### Ionisation energy across films that contain potassium: looking for a match to the target

Which of 12 films that contain potassium has an ionisation energy of 2.5 eV, within 0.2 eV? The ionisation energy was calculated with HSE06 in VASP, one candidate at a time. The geometries used here come from an earlier relaxation with PBE, not with the method that produced the tabulated values. The band gap of each candidate is known from earlier calculations and listed below.

```
candidate,crystal structure,film,band gap (eV)
K2BrCl(11-20),R-3m,9.2 Å,5.1
KNa2F3(001),–,"8 Å, Na at the surface",6.6
K3P(0001),P6_3/mmc,10.1 Å,0.7
K2SiF6(110),–,"12 Å, F at the surface",8.7
KScBr4(010),Cmmm,5.3 Å,4.1
KYS2(11-20),R-3m,8.1 Å,3.5
K4BeAsP(11-20),R3m,11.3 Å,1.1
KF(001),–,"8 Å, K at the surface",6.7
KCl(110),rock salt,11.3 Å,5.5
K2IBr(110),P4/mmm,14.8 Å,4.3
K6BrCl5(110),P2/m,3.9 Å,4.9
K4ZnP2(11-20),R-3m,14.2 Å,1.0
```

For films that contain potassium, previous calculations suggest a simple rule: where the band gap is larger, the ionisation energy is mostly higher. The next candidate is picked accordingly.

1. The search begins with K6BrCl5(110), which gives 6.5 eV.
2. Too high, so we looked for a smaller band gap. The choice is K3P(0001), whose band gap is 0.7 eV, and the result is 2.4 eV.

The search is finished: this is the crystal that was sought, found after two runs.